The strain normal to the plane of Cs2BrCl (P4/mmm) as a function of biaxial strain in the (001) plane

Problem: determine the biaxial strain in the (001) plane that gives Cs2BrCl (P4/mmm) a strain normal to the plane of -1.363 % ± 0.200 %. Method: PBEsol, as run in VASP 6.6.1. The admissible settings are -3, -1.5, +1.5 and +3 %, and no values between them are computed.

We begin at +1.5 %, which yields -0.700 %. The value so far is too high. Since a crystal that is stretched in a plane usually gets thinner across it, the next setting is +3 %, which gives -1.279 %. The target is reached within the tolerance after two runs, and the search ends here.